Sought: a crystal among 13 crystals that contain arsenic whose volume per atom is 22.77 Å³, within 0.50 Å³. The volume per atom is obtained with MACE-MPA-0 in MACE, for one candidate at a time.

The following table gives the known mean atomic mass of each candidate.

\begin{tabular}{lr}
\hline
candidate & mean atomic mass (u) \\
\hline
B2AsP (P-4m2) & 32 \\
ScCo6AsP3 (P-6m2) & 51 \\
Be2GeSnAs4 (I-4) & 64 \\
AlGaIn2As2N2 (P2) & 63 \\
Al4Ga3As3P4 (R3m) & 48 \\
Al4Ga4As5PN2 (Cm) & 51 \\
LaZnAgAs2 (P3m1) & 92 \\
Cu2AsCl (P3m1) & 59 \\
Ga4As3P (P-43m) & 67 \\
Ca3ZrAs2C (P-6m2) & 53 \\
VMnAsP (P3m1) & 53 \\
ScAs (P6\_3/mmc) & 60 \\
Cr6SiAs (Pm-3) & 52 \\
\hline
\end{tabular}

Earlier results for crystals that contain arsenic show that those with a higher mean atomic mass mostly have a larger volume per atom. This was used to guide the choice of candidates.

The search begins with AlGaIn2As2N2, which gives 18.84 Å³.

A crystal with a higher mean atomic mass is required, as the last value is too low. Ga4As3P, whose mean atomic mass is 67 u, yields 22.89 Å³.

The target 22.77 Å³ is thereby met, so this crystal was taken as the one looked for.